Calculations with PBEsol, run in VASP 6.6.1, are used to find the strain along [110] under uniaxial stress at which CaC2 (I4/mmm) has a minimum optical phonon frequency of 216 cm⁻¹ to within 1 cm⁻¹. The available settings are limited to 0, +0.5, +1 and +1.5 %.

First run: 234 cm⁻¹ at 0 %. The search began at one end of the range, where the value came out too high. Moving to the only side left, +0.5 % gives 225 cm⁻¹. A straight line through the last two runs reaches the target at about +1.00 %. The nearest available setting is +1 %, which gives 217 cm⁻¹. The result is close enough to the target, and no further runs are needed.

For reference, the runs are tabulated here in the sequence in which they were made.

| strain (%) | min. optical phonon at Γ (cm⁻¹) |
|---|---|
| 0 | 234 |
| 0.5 | 225 |
| 1 | 217 |